We seek the biaxial strain in the (001) plane at which Ba2TiSnO6 (P4/mmm) attains a mean nearest-neighbour distance of 2.141 Å, within 0.001 Å, using LDA calculations in SIESTA. Calculations are, however, available only at -0.5, 0, +0.5 and +1 %, so the answer must be drawn from these settings alone.

Starting at 0 %, one obtains 2.145 Å. Because stretching a crystal usually moves its atoms apart, a value that is too high indicates which side of the range to explore. The next run, at -0.5 %, yields 2.141 Å. The result lies within the tolerance, so no further runs are needed.